Searching crystals that contain phosphorus for a target maximum zone-centre phonon frequency without LO shift

The aim is to find, among 12 crystals that contain phosphorus, one with a maximum zone-centre phonon frequency without LO shift of 322.4 cm⁻¹ to within 6.0 cm⁻¹. Each candidate was calculated in turn with PET-OMAD-S in UPET. The mean atomic mass is already known for each candidate:

```
candidate          mean atomic mass (u)
In4AsP3 (P-4m2)                    78.4
In2BSb2P (I-4m2)                   85.8
Al6AsP5 (C222)                     32.6
Ga5In2Sb5P2 (Cm)                   89.2
TaNbAsP (Cm)                       94.9
B4SbAs2P (Pmm2)                    43.2
In8AsP7 (Fmm2)                     75.6
AlGa2InP4 (I-42m)                  50.6
Ga5AsP4 (I-4m2)                    54.7
GaInAsP (R3m)                      72.6
In4SbAs2P (Cm)                     95.2
LiYZnP2 (Pmmm)                     44.6
```

Earlier results for crystals that contain phosphorus suggest that the maximum zone-centre phonon frequency without LO shift is mostly lower where the mean atomic mass is higher, and the search uses this as a guide.

1. For In4SbAs2P, the first candidate, the maximum zone-centre phonon frequency without LO shift is 298.7 cm⁻¹.
2. Too low. A lower mean atomic mass should help, so Ga5In2Sb5P2 (89.2 u) comes next, giving 321.9 cm⁻¹.

This is the crystal sought, so the search ends here.